Finding the strain along [11-20] under uniaxial stress that gives TiMoN2 (P-6) a target mean nearest-neighbour distance

Calculations with PBE in Quantum ESPRESSO 7.5 are used to find out at which strain along [11-20] under uniaxial stress the mean nearest-neighbour distance of TiMoN2 (P-6) equals 2.007 Å, to within 0.001 Å. No run can be made at settings other than -1, 0, +1 and +2 %.

The search starts at +1 %, where the result is 2.015 Å. Because stretching a crystal usually moves its atoms apart, and the value so far is too high, the workflow moves to 0 %. This run gives 2.013 Å. The last step helped without going far enough, so the search goes on to -1 %. There the result is 2.007 Å. That is close enough to the target of 2.007 Å, and the search stops after three runs.